The band gap of AgBr (wurtzite) was to be brought to 1.639 eV, within 0.040 eV, by choosing the thickness of a film with (11-20) faces. Each run used PBEsol in VASP 6.6.1. Runs were possible only at 4.4, 8.7, 13.1 and 17.4 Å.

The search started at 13.1 Å, which gave 1.462 eV. The value was below the target. With a single run the direction was unknown, so a second run followed at 8.7 Å, giving 1.634 eV. That met the target of 1.639 eV within the tolerance, which closed the search.